Screening crystals of space group P-4m2 by transverse speed of sound

Our goal is a transverse speed of sound of 1.203 km/s, within 0.100 km/s, among 11 crystals of space group P-4m2. We run MACE-MPA-0+D3(BJ) in MACE on one candidate at a time.

For each candidate, the volume per atom is known from previous calculations:

```
candidate,volume per atom (Å³)
GaIn3As2P2,25.7
SiSnC2,13.0
AlTlSb2,32.6
In2SbP,30.1
GaInAs2,25.8
YAlN2,13.9
InAgSe2,27.8
ZrTiNi2Ge2,15.6
LiInSe2,25.4
GeSiC2,11.2
GaIn3Bi2As2,31.7
```

Earlier results for crystals of space group P-4m2 show that those with a larger volume per atom mostly have a lower transverse speed of sound. We use this to guide the choice.

Our first candidate, ZrTiNi2Ge2, gives a transverse speed of sound of 3.254 km/s. Since the result is too high, the next candidate should have a larger volume per atom. We take InAgSe2 (27.8 Å³) and get 1.220 km/s. With this result, the crystal we were after has been found.